Using HSE06 in VASP 6.6.1, we look through 11 crystals that contain aluminium one by one for a mean nearest-neighbour distance of 2.5635 Å, within 0.0300 Å.

The mean atomic mass of all candidates is already available, as shown in the following table.

```json
[
  {"candidate": "AlO", "structure": "I4/mmm", "mean atomic mass (u)": 21.49},
  {"candidate": "Na2AlGaTe4", "structure": "Pc", "mean atomic mass (u)": 81.64},
  {"candidate": "AlCuTe2", "structure": "Pmn2_1", "mean atomic mass (u)": 86.43},
  {"candidate": "AlAuSe2", "structure": "I-42d", "mean atomic mass (u)": 95.47},
  {"candidate": "Sc3Al4GaN8", "structure": "Cm", "mean atomic mass (u)": 26.54},
  {"candidate": "Al3Ga3Sb2As3P", "structure": "Cm", "mean atomic mass (u)": 65.78},
  {"candidate": "MgAlGaO4", "structure": "Imma", "mean atomic mass (u)": 26.43},
  {"candidate": "Al2In3P5", "structure": "I-4m2", "mean atomic mass (u)": 55.33},
  {"candidate": "Li2AlGaSe4", "structure": "I-4", "mean atomic mass (u)": 53.31},
  {"candidate": "AlGaRu", "structure": "Fdd2", "mean atomic mass (u)": 65.92},
  {"candidate": "Zn2AlPN4", "structure": "I-4", "mean atomic mass (u)": 30.59}
]
```

The choice is guided by earlier results for crystals that contain aluminium, in which candidates with a higher mean atomic mass mostly have a larger mean nearest-neighbour distance. We start with Al2In3P5, which gives 2.4634 Å. This is below the target, so we move to a crystal with a higher mean atomic mass, namely Al3Ga3Sb2As3P (65.78 u), which gives 2.4545 Å. Contrary to the rule of thumb, Al3Ga3Sb2As3P takes us further from the target. The mean atomic mass evidently does not decide everything, and we carry on. Since the value is too low, a crystal with a higher mean atomic mass comes next. That is Na2AlGaTe4, at 81.64 u, and it yields 2.7408 Å. From a straight line through the last two results, the mean atomic mass we want is about 71.82 u. The nearest remaining candidate is AlGaRu (65.92 u), giving 2.5555 Å. The target is reached with AlGaRu, at 2.5555 Å. The search took four runs.